The search covers 10 crystals that contain iron and stops at one whose density is 10.504 g/cm³, within 0.200 g/cm³. Calculations use PBEsol in VASP, one candidate per run.

The known mean atomic mass of the candidates is as follows.

```
candidate	structure	mean atomic mass (u)
MgFeO3	R-3	26
FeCo2Pd3	Cm	82
FeAsCl	Pmn2_1	55
Fe9CoPt2	C2/m	79
Fe2NiPt5	I4/mmm	143
Mn3Fe4Ni	C2/m	56
Ce2AlFeO6	Fm-3m	46
Fe2CoNi	Pmmm	57
KFe2Sb2	I4/mmm	79
Fe2Co2Ni7Cu	P-4m2	59
```

Among crystals that contain iron, a higher mean atomic mass mostly goes with a higher density, according to earlier results. This guides the choice of candidates.

1. For FeAsCl, the first candidate, the result is 5.862 g/cm³.
2. To raise the result, the search moves to a higher mean atomic mass, choosing FeCo2Pd3 (82 u). Its result is 10.631 g/cm³.

This crystal is the one that was looked for, and the search ends after two runs.